For Ge2CO2 (I-4m2), we vary the biaxial strain in the (001) plane until the band gap matches 1.53 eV within 0.01 eV. All runs use PBE+D3(BJ) in ABINIT 10.8.3. The available settings are limited to -3, -2, -1 and 0 %.

We start at 0 % and obtain 1.47 eV. The result at the extreme setting lies below the target, which leaves settings on a single side. Of these, −2 % is the next to run, and it returns 1.59 eV. A linear estimate from the last two runs places the target near −1.0 %. We run the closest available setting, −1 %, and obtain 1.53 eV. This lies within the tolerance of the target, and the search ends here.

All runs from the procedure above appear in the following table in the order we carried them out.

| strain (%) | band gap (eV) |
|---|---|
| 0 | 1.47 |
| −2 | 1.59 |
| −1 | 1.53 |